To find which of 9 crystals of space group R32 has a formation energy of −2.87 eV/atom within 0.10 eV/atom, candidates are calculated singly with PBEsol in VASP 6.6.1. The candidates and their known mean atomic masses are:

| candidate | mean atomic mass (u) |
|---|---|
| Mg3V2As3 | 50 |
| BaAl2B2O7 | 27 |
| TiAlO3 | 25 |
| Al3GaO6 | 25 |
| GaBiO3 | 65 |
| Hg5Sb | 187 |
| AlAg3O3 | 57 |
| Ca6Ti2CoNiO12 | 29 |
| SrAl2SnO6 | 36 |

Earlier data on crystals of space group R32 show that the formation energy is mostly higher where the mean atomic mass is higher. This holds for crystals of space group R32 and directs the search.

GaBiO3 comes first and gives a formation energy of −1.45 eV/atom. With the value too high, the next candidate is TiAlO3, with a lower mean atomic mass (25 u). It yields −2.99 eV/atom. The result falls short of the target. Ca6Ti2CoNiO12, whose mean atomic mass is higher at 29 u, follows and gives −2.68 eV/atom. This is too high, so a crystal with a lower mean atomic mass is next: BaAl2B2O7, at 27 u. It gives −2.91 eV/atom. This crystal meets the target of −2.87 eV/atom, so the search stops here.